The aim of this search is to find which of 13 crystals of three elements has a mean nearest-neighbour distance of 1.8121 Å, within 0.0400 Å. The mean nearest-neighbour distance is calculated with mBEEF in VASP for one candidate at a time.

The table below lists the candidates together with their mean atomic mass, which is already known.

```
candidate  structure  mean atomic mass (u)
SiGeO4           I-4                    27
Ga4Sb3P        P-43m                    84
LiAlS2      P6_3/mmc                    25
ZrTaN         P4/nmm                    95
CdWS4         I4_1/a                    71
Al3NiAg2      P4/mmm                    59
BaTiO3          P4mm                    47
GaNi4Ge3       Im-3m                    65
La3ScO         Pm-3m                    96
Li4GeO4         Cmcm                    18
Nb2VC3         P-3m1                    45
InCuSe2         R-3m                    84
HfGeO4      I4_1/amd                    53
```

Among crystals of three elements, earlier results show that those with a higher mean atomic mass mostly also have a larger mean nearest-neighbour distance. This trend guided the choice of candidates.

For CdWS4, the first candidate, the mean nearest-neighbour distance is 2.2516 Å. With the result too high, Nb2VC3 is chosen next for its lower mean atomic mass of 45 u. It gives 2.1646 Å. The value exceeds the target, and the search therefore moves to a lower mean atomic mass. For Li4GeO4, with a mean atomic mass of 18 u, the result is 1.8352 Å. This value meets the target within the tolerance, so this crystal is the one being looked for.